**Finding the strain along [0001] under uniaxial stress at which SnC (P6_3mc) has the wanted band gap**

The question for SnC (P6_3mc) is at which strain along [0001] under uniaxial stress its band gap reaches 1.66 eV, within 0.02 eV. We answer it with HSE06@PBE calculations in GPAW. The crystal structures were relaxed beforehand with PBEsol, a different method from the one used for these values. The available settings are -1.2, 0, +1.2 and +2.4 %, and any answer must come from this list.

Our first calculation was done at +1.2 %. It gives 1.55 eV. The result falls short of the target, but one run alone cannot show which way to move. We therefore ran -1.2 %, which gives 1.73 eV.

Taking a straight line through the last two runs, we expect the target near -0.3 %. The run at 0 %, the nearest setting available, gives 1.66 eV. This lies close enough to the target value of 1.66 eV, so no further runs are needed.